Search over share of S replaced by Se for a given maximum zone-centre vibration frequency in MgS (rock salt)

Calculations with PBE in the unnamed code serve to determine the share of S replaced by Se at which MgS (rock salt) reaches a maximum zone-centre vibration frequency of 229 cm⁻¹, within 4 cm⁻¹. The accessible settings are limited to 0, 50, 75 and 100 %, and no intermediate values can be run.

At 100 %, the first run gives 206 cm⁻¹.

With the first run at the end of the available range and its result too low, all remaining candidates lie on one side. 75 % is tried next and gives 227 cm⁻¹.

Here the result falls within the tolerance, which concludes the search.